### Matching a target density among crystals of space group P-3m1 that contain sulfur

Using PBE+D3(BJ) in the unnamed code, we calculate the density of 11 crystals of space group P-3m1 that contain sulfur one after another until one reaches 3.5 g/cm³ within 0.2 g/cm³.

The table collects the mean atomic mass of the candidates, which we know before starting.

```
candidate  mean atomic mass (u)
Na2S                         26
Ca2PtS2                      68
KPt4S8                       83
WS2                          83
Au2S3                        98
Ta4S4Br                     104
MgBe2S4                      24
Ge3S4                        49
TiS2                         37
YPt2S4                       87
HfHS2                        61
```

For crystals of space group P-3m1 that contain sulfur, earlier results link a higher mean atomic mass to a higher density in most cases, which directs the search.

For MgBe2S4, the first candidate, we obtain a density of 2.6 g/cm³.

Being below the target, this points to a crystal with a higher mean atomic mass, and TiS2, at 37 u, yields 3.5 g/cm³.

The result identifies this crystal as the one sought.